Calculations with CHGNet 0.3.0 in the chgnet package are used to search 11 films that contain chromium for one with a surface energy of 0.387 J/m², within 0.050 J/m². Only one candidate is calculated at a time. Earlier calculations give the mean nearest-neighbour distance of the candidates, which is tabulated below.

| candidate | crystal structure | film | mean nearest-neighbour distance (Å) |
|---|---|---|---|
| NbCrN(100) | P4/nmm | 7.5 Å | 2.0490 |
| CrTe(10-10) | NiAs type | 3.6 Å | 2.8106 |
| CrF2(001) | P2_1/c | 4.7 Å | 2.0022 |
| YCrO3(001) | Pnma | 10.4 Å | 2.0468 |
| CrAu4(110) | I4/m | 4.6 Å | 2.7198 |
| CrB(001) | Cmcm | 10.1 Å | 1.9562 |
| CrSb(11-20) | NiAs type | 8.0 Å | 2.7123 |
| CrAg2O2(10-10) | P-3m1 | 7.6 Å | 2.0807 |
| CrB2(11-20) | P6/mmm | 4.4 Å | 1.8630 |
| CrSe(10-10) | NiAs type | 9.8 Å | 2.6155 |
| VCrP2(010) | Imm2 | 6.3 Å | 2.3347 |

Among films that contain chromium, a larger mean nearest-neighbour distance has mostly been found to go with a lower surface energy. The choice of candidates is guided accordingly.

The first candidate is VCrP2(010), and its surface energy is found to be 1.579 J/m².

A value above the target calls for a crystal with a larger mean nearest-neighbour distance. The choice falls on CrTe(10-10) (2.8106 Å), which yields 0.361 J/m².

The search is concluded here, as this crystal gives the required value.